This search uses PET-OMAD-S in UPET to find the biaxial strain in the (001) plane at which ZrPtSi (Pnma) reaches a volume per atom of 16.20 Å³ within 0.02 Å³. Keep in mind that the search is limited to the settings 0, +0.75, +1.5 and +2.25 %, because runs can only be carried out at these.

A first run at +2.25 % returns 16.51 Å³.

The result so far is too high. Since stretching a crystal usually gives it more volume, the next setting should lie on the side that corrects this, so we ran +0.75 %, which gave 16.20 Å³. This result meets the target within the tolerance, so we stopped the search at this point.